## Screening crystals of space group P-42m for a given bulk modulus

The task is to find a bulk modulus of 72.93 GPa, within 1.00 GPa, among 9 crystals of space group P-42m. Candidates are calculated one at a time using GFN1-xTB in tblite 0.8.0. Earlier calculations give the mean nearest-neighbour distance of each candidate:

```
candidate	mean nearest-neighbour distance (Å)
Al4As2PN	2.19
Si6SnPb	2.48
In4AsP2N	2.41
YGa6InN8	2.00
ScIn6BN8	1.94
Sc2Ga5InN8	1.96
Ga4SbAsP2	2.49
B4As2PN	1.83
Al2GaBAs4	2.26
```

For crystals of space group P-42m, earlier results link a larger mean nearest-neighbour distance to a lower bulk modulus in most cases. Candidates are picked with this in mind. The first candidate is YGa6InN8, and its bulk modulus comes out as 95.08 GPa. The result exceeds the target. We move to a larger mean nearest-neighbour distance and take Al4As2PN (2.19 Å), which yields 72.56 GPa. That meets the target of 72.93 GPa within the tolerance. The search ends here, after two runs.